The exercise asked at which pressure the band gap of BaO (rock salt) reached 1.734 eV, within 0.020 eV. Calculations with TPSS in VASP were used to answer it. Only 0, 2, 4 and 8 GPa were open to calculation, so the answer had to be chosen from among these values.

Starting at 4 GPa, we found 1.908 eV. Too high, but one run alone did not reveal which way to move. A run at 0 GPa followed and gave 2.098 eV.

Treating the last two results as lying on a straight line gave an estimate of about 7.7 GPa, so the next run was made at 8 GPa, yielding 1.729 eV. The result was close enough to 1.734 eV, within the tolerance, and the search stopped here.